Which of 11 crystals of space group I-4m2 has a band gap of 0.694 eV, within 0.100 eV? We calculate the band gap one candidate at a time with r2SCAN in GPAW 26.7.0. Geometries come from an earlier relaxation with PBE.

Already known for all candidates is the mean atomic mass, shown below.

| candidate | mean atomic mass (u) |
|---|---|
| ZrTiO4 | 33.85 |
| Zn2HgTe2Se | 110.92 |
| ScNbSi2O8 | 26.84 |
| LaNbSi2O8 | 34.66 |
| TiSnSe4 | 80.41 |
| HfTiSiGeO8 | 37.92 |
| NbSi2BiO8 | 40.50 |
| NbAlSi2O8 | 25.34 |
| Ga2TlP3 | 72.79 |
| YNbSi2O8 | 30.50 |
| Sc2GeS4 | 41.54 |

Guided by earlier results, in which crystals of space group I-4m2 with a higher mean atomic mass mostly show a smaller band gap, the search proceeds accordingly.

YNbSi2O8 is tried first, with a band gap of 3.010 eV.

The result exceeds the target. Next is TiSnSe4, with a higher mean atomic mass of 80.41 u, which yields 0.274 eV.

A straight line through the last two results puts the target at a mean atomic mass of about 72.75 u. Of the remaining candidates, Ga2TlP3 (72.79 u) comes nearest and gives 0.748 eV.

The search stops here: this is the crystal sought.